## Matching a set minimum direct gap within a group of crystals of two elements

Calculations with PBE in SIESTA 5.4.2 search 14 crystals of two elements for a minimum direct gap of 1.12 eV, within 0.20 eV. One candidate is calculated at a time. The crystal structures had been relaxed with PBEsol before these calculations.

The mean atomic mass is already available for each candidate. It is shown in the table.

```
candidate  structure  mean atomic mass (u)
AlH3            R-3c                   7.5
Al2O3           Ia-3                  20.4
NbO2          I4_1/a                  41.6
Si3N4         P6_3/m                  20.0
Y2O3            Ia-3                  45.2
Ag2S            Cmcm                  82.6
CO2           P6_222                  14.7
RuSi           P2_13                  64.6
BaTe       rock salt                 132.5
GeO2          rutile                  34.9
NiF2          rutile                  32.2
Ta2O5           Pmmn                  63.1
WO3           P2_1/c                  58.0
TiO2        I4_1/amd                  26.6
```

Earlier results for crystals of two elements suggest a rule. A higher mean atomic mass mostly comes with a smaller minimum direct gap. Candidates were chosen with this in mind.

1. The search starts with Ta2O5. The result is 2.73 eV.
2. The result is too high. The next crystal, Ag2S, has a higher mean atomic mass of 82.6 u. It yields 1.23 eV.

This crystal is the one sought. The search needed two runs in total.